Calculations with UPET at the PET-MAD-S 1.6 level are applied to 14 crystals that contain indium, one at a time, to find a crystal whose maximum zone-centre phonon frequency without LO shift is 440.36 cm⁻¹ within 20.00 cm⁻¹. The table below lists the bulk modulus of each candidate, taken from earlier calculations.

| candidate | bulk modulus (GPa) |
|---|---|
| In2BiAs (P-4m2) | 54.09 |
| Sc2Ga2InN5 (R-3m) | 218.24 |
| Li2In3Sn2Pb (Pmmm) | 40.99 |
| InCuTe2 (R-3m) | 57.21 |
| GaIn4BN6 (Cm) | 175.89 |
| GaInSe2 (R3m) | 28.06 |
| GaIn2As2P (P3m1) | 60.53 |
| ScInN2 (P-4m2) | 135.32 |
| LiTa2InN4 (I-4m2) | 240.91 |
| In5SbAs2P2 (I-4m2) | 56.00 |
| InCd2AgS4 (Pmn2_1) | 57.50 |
| AlGaIn2Sb4 (P3m1) | 46.01 |
| Al2GaIn2P5 (Cm) | 72.79 |
| Sc2In2P3F3 (C2) | 51.97 |

Since earlier results for crystals that contain indium show that those with a higher bulk modulus mostly have a higher maximum zone-centre phonon frequency without LO shift, the bulk modulus of each candidate offered a guide to where its maximum zone-centre phonon frequency without LO shift would lie.

The first calculation, for LiTa2InN4, returns 637.76 cm⁻¹. The value lies above the target, which points to a candidate whose bulk modulus is lower. For GaIn4BN6, with 175.89 GPa, the result is 763.77 cm⁻¹. The value for GaIn4BN6 departs from the target rather than approaching it, a reminder that the bulk modulus is not the only factor involved. As the result exceeds the target, the search turns to a crystal with a lower bulk modulus, namely GaIn2As2P (60.53 GPa), and obtains 347.09 cm⁻¹. A straight line through the last two results puts the target at a bulk modulus of about 86.35 GPa. Of the remaining candidates, Al2GaIn2P5 comes nearest with 72.79 GPa, and it gives 431.14 cm⁻¹. As this result meets the target within the tolerance, this crystal is the one being looked for, and the search was complete after four runs.